The aim is to find, among 13 crystals of space group P4/nmm that contain silicon, one with a density of 5.2 g/cm³, within 0.3 g/cm³. Candidates are calculated one by one with PET-MAD-S 1.6 in UPET 0.3.1. Known values of mean atomic mass for the candidates:

| candidate | mean atomic mass (u) |
|---|---|
| ZrSiSe | 66.09 |
| Mg4SiGe | 32.99 |
| WMoSi4 | 65.36 |
| HfSiO | 74.19 |
| ZrCuSiP | 53.46 |
| HfSiSe | 95.18 |
| WSiGe | 94.85 |
| CoNiSi4 | 38.33 |
| LaPt2Si2 | 117.05 |
| NaSiSn | 56.59 |
| ZrSiO | 45.10 |
| YPt2Si2 | 107.05 |
| ZrSiS | 50.46 |

For crystals of space group P4/nmm that contain silicon, previous results link a higher mean atomic mass to a higher density in most cases, which informs the next choice.

First calculated: WMoSi4, at 8.2 g/cm³. This is too high, so the next candidate has a lower mean atomic mass: CoNiSi4, with 38.33 u. It gives 5.0 g/cm³. The target value 5.2 g/cm³ is met by this crystal, and the search stops.